# Screening crystals that contain barium for a target formation energy

The question is which of 12 crystals that contain barium has a formation energy of −1.58 eV/atom, within 0.10 eV/atom. The formation energy is calculated with r2SCAN in VASP, one candidate at a time. For each candidate, the mean nearest-neighbour distance is known from earlier work. The table lists them.

```
candidate         structure  mean nearest-neighbour distance (Å)
BaSr2Ti4PbO12        P4/mmm                               2.1255
BaSr3S6                Imm2                               2.6421
Ba2SrSeO6             Fm-3m                               2.1033
Ba2SnPbS4              P2_1                               2.7468
BaPbPI                 Pmm2                               2.9778
BaSrO4               P4/mmm                               1.8770
BaSi2                  R-3m                               2.7372
Ba3Ti2TaO9           P4/mmm                               2.1559
BaSr2PbO             P4/mmm                               2.8599
Ba2Si          antifluorite                               3.4783
BaSrTaSnO6             P4mm                               2.1946
Ba6SiGeO2            P4/mmm                               2.9050
```

For crystals that contain barium, previous results suggest that the mean nearest-neighbour distance and the formation energy tend to rise together. So a candidate with a larger mean nearest-neighbour distance is likely to have a higher formation energy as well.

The calculation for BaSr3S6, the first candidate, gives −1.87 eV/atom. That is too low, so the next candidate should have a larger mean nearest-neighbour distance: Ba2SnPbS4, with 2.7468 Å. It gives −1.53 eV/atom. So this crystal is the one, found after two runs.